**Finding the biaxial strain in the (001) plane that gives Ba2SrTi3O9 (Cm) the wanted band gap**

To find the biaxial strain in the (001) plane that brings the band gap of Ba2SrTi3O9 (Cm) to 2.413 eV, within a tolerance of 0.010 eV, a sequence of r2SCAN calculations was run with GPAW. It should be kept in mind that the available settings are limited to -1, -0.5, 0, +0.5 and +1 %.

A calculation at 0 % provides the starting value of 2.553 eV. Being too high, the value calls for a second run to find the direction, and at -0.5 % this yields 2.481 eV. Linear estimation from the two most recent results places the target near -0.97 %. The closest setting on offer is -1 %, where the result is 2.409 eV. This value is within the tolerance of the target, so no further runs were needed, and the search was complete after three runs.